At which biaxial strain in the (001) plane does the volume per atom of Na2Mg2CS (P4mm) come to 18.11 Å³? We accept results within 0.04 Å³. The calculations use PBEsol in GPAW. The runs are limited to -1.5, -0.75, 0, +0.75 and +1.5 %.

The first result, at 0 %, is 17.94 Å³. It is known that stretching a crystal usually gives it more volume. The current value is too low, so the next setting was +1.5 %. This run gave 18.29 Å³. Fitting a straight line to the last two runs, we expect the target at about +0.73 %. We run at +0.75 %, as close as we can get. The result is 18.12 Å³. This is within the tolerance of the target, so the search ends.

Table of all runs, in the order they were carried out:

| strain (%) | volume per atom (Å³) |
|---|---|
| 0 | 17.94 |
| 1.5 | 18.29 |
| 0.75 | 18.12 |